Calculations at the PBEsol level in VASP were used to locate the pressure at which SrTa2Bi2O9 (I4/mmm) attains a volume per atom of 12.754 Å³, to within 0.030 Å³. Runs can be carried out only at 0, 2, 4 and 6 GPa, with no intermediate settings.

At 0 GPa, the initial run returns 13.353 Å³. With the current value too high, the choice of the next setting follows from the fact that pressure lowers the volume per atom. Accordingly, 2 GPa is calculated next and yields 13.141 Å³. A straight line through the last two runs reaches the target at about 5.7 GPa. The nearest available setting is 6 GPa, which gives 12.765 Å³. This value is within the tolerance, so the search ends after three runs.